At what biaxial strain in the (0001) plane does the in-plane stress of TiSe2 (CdI2 type) come to -1.4 GPa, within a tolerance of 0.1 GPa? Calculations with PBE+D3(BJ) in VASP are used to find out. For this question the available runs cover -1, -0.5, +0.5 and +1 % only.

The first run, at -0.5 %, gives -0.7 GPa. Given that more stretching needs more tensile stress, a result that is too high calls for a move toward -1 %. The run there gives -1.4 GPa. With this the result falls inside the tolerance, so no further runs are needed.